Biaxial strain in the (0001) plane as a control on the minimum direct gap of Ga2AsP (P3m1)

Using HSE06@PBE in GPAW 26.7.0, we searched for the biaxial strain in the (0001) plane giving a minimum direct gap of 1.54 eV for Ga2AsP (P3m1), to within 0.04 eV. The structures had been relaxed beforehand with r2SCAN. Runs were possible only at 0, +1.5, +3 and +4.5 %.

A first run at 0 % gave 1.80 eV. With the first run at one end of the range and its value too high, the remaining settings all lay on one side. We ran +3 % next and obtained 1.24 eV.

A straight line through the last two runs reached the target at about +1.4 %. The nearest available setting was +1.5 %, which gave 1.57 eV. It was within the tolerance, so the search stopped there.